Matching a target bulk modulus within crystals of space group P-3m1

To find a crystal among 8 crystals of space group P-3m1 with a bulk modulus of 153.13 GPa to within 5.00 GPa, sequential r2SCAN calculations were carried out in VASP.

Earlier calculations had provided the volume per atom for every candidate, as summarised in the following table.

```
candidate  volume per atom (Å³)
KTlI2                     44.45
KTlBr2                    36.75
Mg3Sb2                    26.18
Nb4W5                     16.73
Hf2TeN2                   16.24
KTlCl2                    32.13
K2PtC2                    23.76
Sn3SeS2                   25.40
```

Previous results on crystals of space group P-3m1 showed the volume per atom and the bulk modulus mostly moving in opposite directions, those with a larger volume per atom having a lower bulk modulus. This guided the search. We began with Sn3SeS2, which gave 56.50 GPa. Since the value fell short of the target, the next candidate was chosen with a smaller volume per atom. The calculation for Hf2TeN2 (16.24 Å³) yielded 152.99 GPa. This crystal was accordingly the one sought, and no further candidates were examined after two runs.